We determine, through calculations with PBEsol in Quantum ESPRESSO, the share of Pb replaced by Pd at which the longitudinal speed of sound of LaPb3 (Cu3Au type) equals 4.39 km/s within 0.08 km/s. Because the runs could be performed only at 0, 33.3, 66.7 and 100 %, the search for the wanted value is restricted to these settings.

The search opens with a run at 0 %, which gives 2.83 km/s. With the first run at a limit of the range and its value too low, the search could move in one direction only. It turned next to 33.3 %, and the result was 3.15 km/s. The direction was right, the distance not yet sufficient, so the next run at 66.7 % gives 3.34 km/s. The previous step moved toward the target without reaching it, so we continue to 100 %, which yields 4.38 km/s. The result falls within the tolerance, which ends the search after four runs.